Which of the crystals of space group I-4 has the wanted maximum zone-centre phonon frequency without LO shift

We want a crystal with a maximum zone-centre phonon frequency without LO shift of 435 cm⁻¹, to within 20 cm⁻¹, from a list of 15 crystals of space group I-4. The calculations, with PET-OMat-S in UPET, go one candidate at a time. Previous calculations have established the bulk modulus of every candidate. These values are collected in the following table.

```
candidate   bulk modulus (GPa)
LiMnAsO4                  49.8
AlGa4As5                  60.8
AlInAg2Te4                38.8
Si9C                      99.4
ZrSi5N8                  217.9
AlGa4P5                   76.3
LiIn2AgSe4                35.6
Si4Ge5Sn                  65.3
LiSnBO4                   77.0
LiZnAsO4                  54.4
CoAg2SiTe4                44.5
AlGa4Sb5                  46.7
MgZnCd2Se4                46.7
LiBePS4                   36.4
Al4GaP5                   80.5
```

Among crystals of space group I-4, a higher bulk modulus has mostly gone together with a higher maximum zone-centre phonon frequency without LO shift in earlier results, and the search makes use of this.

1. We start with AlGa4As5. Its maximum zone-centre phonon frequency without LO shift is 334 cm⁻¹.
2. The last result lies below the target, which calls for a higher bulk modulus. The candidate Al4GaP5, at 80.5 GPa, yields 428 cm⁻¹.

The target of 435 cm⁻¹ has now been reached closely enough, and this crystal ends the search after two runs.